Target: a density of 6.256 g/cm³ within 0.200 g/cm³, among 10 crystals that contain vanadium. Each candidate is calculated in turn with PET-OMat-S in UPET.

Candidates and their known mean atomic mass:

| candidate | structure | mean atomic mass (u) |
|---|---|---|
| V4Co4SiSn3 | P-43m | 68.6 |
| Hf2V | P-3m1 | 136.0 |
| TaNbV2O8 | Imm2 | 42.0 |
| TaVN | P3m1 | 82.0 |
| NaVCuN2 | P-4m2 | 33.1 |
| TaVC2 | R-3m | 64.0 |
| V7Ru | I4/mmm | 57.2 |
| V3Al | Pm-3n | 45.0 |
| ZrVC2 | C2/m | 41.5 |
| Sm2VZnO6 | P4/mmm | 51.3 |

Among crystals that contain vanadium, those with a higher mean atomic mass have mostly had a higher density in earlier results, which guides the search. The first candidate, Sm2VZnO6, gives 7.172 g/cm³. The result is too high, which points to a lower mean atomic mass. The next candidate is therefore ZrVC2, with a mean atomic mass of 41.5 u, and it gives 6.266 g/cm³. This crystal is the one looked for, and the search ends here.